The aim is to identify, among 10 crystals of space group P3m1, a crystal whose effective hole mass is 0.41 mₑ to within 0.02 mₑ. Candidates are calculated one after another with PBEsol using GPAW.

Values of minimum direct gap from earlier calculations are available for all candidates and are shown here.

| candidate | minimum direct gap (eV) |
|---|---|
| ZnCd3Te4 | 0.690 |
| Si5GeC6 | 2.994 |
| ScBiO3 | 1.320 |
| ScAlGaN3 | 2.041 |
| BaBeS2 | 2.018 |
| B3AsP2 | 2.588 |
| TiGeC2 | 1.370 |
| ZnCd7Se8 | 0.526 |
| Zn2HgSeS2 | 0.558 |
| Zn6SeS5 | 1.575 |

Earlier results for crystals of space group P3m1 show that those with a larger minimum direct gap mostly have a larger effective hole mass. This guides the choice of the next candidate.

1. ZnCd3Te4 is taken first. Its effective hole mass comes out as 0.17 mₑ.
2. This result is too low. A crystal with a larger minimum direct gap is therefore next. This is ScBiO3, with a minimum direct gap of 1.320 eV. It gives 0.42 mₑ.

ScBiO3 gives 0.42 mₑ, which meets the target of 0.41 mₑ, after two runs.